**TaP (I4_1md): finding the strain along [100] under uniaxial stress that gives the wanted volume per atom**

Here we look for a strain along [100] under uniaxial stress that brings the volume per atom of TaP (I4_1md) to 15.75 Å³. The tolerance is 0.01 Å³. The runs use r2SCAN in GPAW 26.7.0. Only a fixed set of settings can be run: -2.4, -1.6, -0.8 and 0 %.

The first try is at 0 %, and it gives 15.79 Å³.

The last value was too high. Since stretching a crystal usually gives it more volume, the right move is toward -0.8 %. The result there is 15.75 Å³. The search ends here, after two runs, since this result meets the target within the tolerance.